Crystals that contain titanium: a search by elastic constant C11

Among 8 crystals that contain titanium, which one has an elastic constant C11 of 199 GPa, within 9 GPa? Calculations with PET-OMat-S in UPET check one candidate at a time.

The table below gives the formation energy for each candidate. The values come from earlier calculations.

| candidate | structure | formation energy (eV/atom) |
|---|---|---|
| LiTi2 | P6_3/mmc | 0.3640 |
| Ti3Cu7Mo3 | R3m | 0.0619 |
| ZrTiNbN3 | P3m1 | -1.4931 |
| TiTa2CN2 | P-6m2 | -1.0202 |
| Ti2VMoSi8 | P4/mmm | -0.4132 |
| HfTi4V2N7 | R3m | -1.5496 |
| Ti4SiGe | P-6m2 | -0.5961 |
| Ti2TaCo8Mo | P3m1 | -0.1997 |

Earlier results for crystals that contain titanium help here. In these, the elastic constant C11 is mostly lower when the formation energy is higher.

Ti4SiGe is calculated first. Its elastic constant C11 is 231 GPa. Too high. Next is Ti2VMoSi8, whose formation energy is higher (-0.4132 eV/atom). The result is 204 GPa. This crystal fits. The search stops here.